## Locating the strain along [0001] under uniaxial stress at which Co3Pd (P-3m1) attains a target volume per atom

This search seeks the strain along [0001] under uniaxial stress for which Co3Pd (P-3m1) has a volume per atom of 12.03 Å³, with a tolerance of 0.01 Å³. Each run is an MEAM calculation performed in LAMMPS. Within this study, a crystal can be evaluated at -3, -1.5, 0, +1.5 and +3 % only.

At 0 %, the initial calculation yields 12.16 Å³. So far the value is too high. It is known that stretching a crystal usually gives it more volume. The search therefore moves to -3 %, and the result is 12.03 Å³. The result lies within the tolerance, so the search is concluded.